Among 13 crystals of space group Cm, is there one whose mean nearest-neighbour distance comes to 1.46 Å, within 0.06 Å? The mean nearest-neighbour distance of each candidate is worked out in turn, using PBE+D3(BJ) in Quantum ESPRESSO 7.5. The table below gives the mean atomic mass, already known, for each of the candidates.

| candidate | mean atomic mass (u) |
|---|---|
| Bi3SbTe6 | 151 |
| Bi3Sb3Te6Se2S | 130 |
| GaAuSeS | 94 |
| LiAlBr2Cl2 | 44 |
| AlB2PN2 | 18 |
| BiSb3Te5S | 124 |
| B2PN | 17 |
| ZnSnS2 | 62 |
| AlB7N8 | 13 |
| BiSb3Te6 | 134 |
| Bi3Sb3Te6SeS2 | 127 |
| Bi2Sb2Te4SeS | 128 |
| AlCuBr2Cl2 | 54 |

Previous results for crystals of space group Cm suggest a useful rule: where the mean atomic mass is higher, the mean nearest-neighbour distance is mostly larger too. The search makes use of this.

We start with Bi3SbTe6, which gives 3.07 Å.

The last result is too high. Going to a lower mean atomic mass means AlB7N8, with 13 u, and its result is 1.46 Å.

This is the crystal being sought, so the search ends here.